Which of 11 films with (11-20) faces has a surface energy of 1.469 J/m², within 0.060 J/m²? Candidates are calculated one after another with PBE in Quantum ESPRESSO.

Below, the mean nearest-neighbour distance of each candidate is given as found in earlier calculations.

| candidate | crystal structure | film | mean nearest-neighbour distance (Å) |
|---|---|---|---|
| CoPd(11-20) | R-3m | 5.4 Å | 2.47 |
| WPb2(11-20) | P6_222 | 10.2 Å | 2.77 |
| WSi2(11-20) | P6_422 | 10.0 Å | 2.54 |
| NiPd(11-20) | R-3m | 8.1 Å | 2.52 |
| VMnN2(11-20) | R-3m | 7.2 Å | 1.96 |
| SnPb4Se3S2(11-20) | R-3m | 6.5 Å | 2.77 |
| AgAu2Pd(11-20) | P-6m2 | 4.3 Å | 2.77 |
| GaInAsP(11-20) | P3m1 | 6.2 Å | 2.44 |
| In2BiSb(11-20) | R3m | 9.5 Å | 2.89 |
| SiPbC2(11-20) | R3m | 8.5 Å | 1.96 |
| AlInBi2(11-20) | R-3m | 4.3 Å | 2.83 |

In earlier results for films with (11-20) faces, crystals whose mean nearest-neighbour distance is larger mostly had a lower surface energy. The search follows this rule within the family. The first candidate is In2BiSb(11-20), with a surface energy of 0.287 J/m². With the result too low, GaInAsP(11-20) is chosen for its smaller mean nearest-neighbour distance of 2.44 Å. It returns 0.521 J/m². Since the result falls short of the target, VMnN2(11-20) follows, its mean nearest-neighbour distance being smaller at 1.96 Å. The result is 1.458 J/m². That value meets the target of 1.469 J/m², so this crystal is the one looked for.